Runs with r2SCAN in the unnamed code search for the pressure that brings the lattice parameter a of In3Cu2Ag5 (Pm) to 6.581 Å, within 0.004 Å. At 0, 1.5, 3 and 6 GPa a run is possible, and at no other setting.

Run one: 0 GPa, giving 6.603 Å.

So far the result is too high, and pressure usually shortens the lattice parameters. That points to 1.5 GPa, which gives 6.579 Å.

This lies within the tolerance. Done in two runs.